Picking out one of the crystals that contain potassium by its effective electron mass

We are looking for a crystal among 14 crystals that contain potassium whose effective electron mass is 0.29 mₑ to within 0.03 mₑ. The effective electron mass is calculated for one candidate after another, using SCAN in GPAW.

For each candidate, the minimum direct gap is known from previous calculations. These values are collected here.

| candidate | structure | minimum direct gap (eV) |
|---|---|---|
| K2SiF6 | Fm-3m | 8.533 |
| KPO3 | R3m | 3.931 |
| KTaO3 | cubic perovskite | 3.238 |
| KCl | rock salt | 5.879 |
| KZnP | P-6m2 | 1.327 |
| KI | CsCl type | 4.394 |
| KPbBr3 | cubic perovskite | 1.843 |
| KAsCO | R3m | 3.526 |
| KI | rock salt | 4.586 |
| KZnAs | P-6m2 | 0.722 |
| K3TeF | Pm-3m | 3.140 |
| KZnSb | P-6m2 | 0.674 |
| KNO3 | R3m | 3.551 |
| KNbO3 | R3m | 4.008 |

To choose among the candidates, we relied on a trend seen in earlier results for crystals that contain potassium: a larger minimum direct gap mostly goes with a larger effective electron mass.

The first candidate is KI (rock salt), and its effective electron mass comes out as 0.34 mₑ. Since we are above the target, we look for a smaller minimum direct gap. For KNbO3 it is 4.008 eV, and the result is 0.94 mₑ. The result for KNbO3 moved away from the target, against the rule of thumb. So the minimum direct gap is not all that counts, and we continue the search. Since we are above the target, we look for a smaller minimum direct gap. For KPbBr3 it is 1.843 eV, and the result is 0.21 mₑ. We need to bring the value up, so the next crystal should have a larger minimum direct gap. We pick K3TeF (3.140 eV) and get 0.29 mₑ. That matches the target of 0.29 mₑ, and so this crystal is the one sought. The search took four runs in total.